We calculate the lattice parameter a of HgTe (zinc blende) with r2SCAN in GPAW 26.7.0 at several values of the pressure, and stop when it reaches 6.4780 Å within 0.0100 Å. We restrict the search to 0, 2, 4 and 8 GPa, since the setup allows runs at these settings only.

The first run, at 4 GPa, gives 6.3986 Å.

The last run leaves the value too low. It is known that pressure usually shortens the lattice parameters. Accordingly, the next run takes 2 GPa, giving 6.4772 Å. This falls within the tolerance, which completes the search in two runs.